Using PBE in GPAW 26.7.0, we search for the biaxial strain in its plane at which the maximum zone-centre phonon frequency without LO shift of PbIF (single layer) equals 324 cm⁻¹, give or take 1 cm⁻¹. Calculations are available only at -1.5, -0.75, 0, +0.75 and +1.5 %, so the answer has to be one of these settings.

A first calculation at 0 % yields 317 cm⁻¹. The value is below the target. With only one point we cannot tell the direction, so we try +1.5 % as well, which gives 310 cm⁻¹.

Fitting a straight line to the last two runs puts the target at about -1.50 %. We take -1.5 %, as close as we can get, and find 324 cm⁻¹. This lies within the tolerance, so 324 cm⁻¹ counts as reached after three runs in total.

The runs described above are listed below in the order in which they were carried out.

| strain (%) | max. phonon at Γ, no LO shift (cm⁻¹) |
|---|---|
| 0 | 317 |
| 1.5 | 310 |
| -1.5 | 324 |